## Tuning the lattice parameter a of BaS (rock salt) by pressure

For BaS (rock salt), the aim is a lattice parameter a of 6.2211 Å within 0.0100 Å, reached by varying the pressure. The runs use PBEsol in Quantum ESPRESSO. Runs can be carried out at 0, 1.5, 3 and 6 GPa, and at no other setting.

The search begins at 0 GPa, where the result is 6.3425 Å.

The value obtained so far is too high. Since pressure usually shortens the lattice parameters, the next run uses 3 GPa, which gives 6.2239 Å.

The target of 6.2211 Å is thereby met within the tolerance, and the search ends after two runs.